Locating a desired value of band gap among crystals that contain lithium

Among 15 crystals that contain lithium, a crystal with a band gap of 4.192 eV, within 0.200 eV, was sought by calculating the band gap of one candidate after another with MS2 in VASP. Before the calculations, the structures were relaxed with PBEsol. Each candidate's mean atomic mass, which is known in advance, appears in the following table.

| candidate | structure | mean atomic mass (u) |
|---|---|---|
| LiCd5O3F5 | R3m | 50.86 |
| KLi4NbO5 | P-1 | 21.80 |
| LiRhO2 | R-3m | 35.46 |
| LiCd2Ag3 | P-3m1 | 92.56 |
| LiAg | CsCl type | 57.41 |
| LiFeS2 | P-3m1 | 31.73 |
| Li2NbBiO6 | R3 | 41.18 |
| LiAg2Sb | Heusler | 86.11 |
| LiGaO2 | Fd-3m | 27.17 |
| LiSbTe2 | R-3m | 95.97 |
| Li2TaNbO6 | R3 | 38.37 |
| Li4WO4 | I4/m | 30.62 |
| LiAg2As | Heusler | 74.40 |
| LiAlO2 | P3m1 | 16.48 |
| LiGa2CuS4 | Aem2 | 42.27 |

The choice was guided by earlier results for crystals that contain lithium, in which a higher mean atomic mass usually accompanied a smaller band gap.

A calculation for Li4WO4, the first candidate, yields 0.000 eV.

As the value is below the target, KLi4NbO5 is chosen next for its lower mean atomic mass of 21.80 u, and it gives 4.316 eV.

Its result meets the target of 4.192 eV within the tolerance, which identifies it as the crystal sought.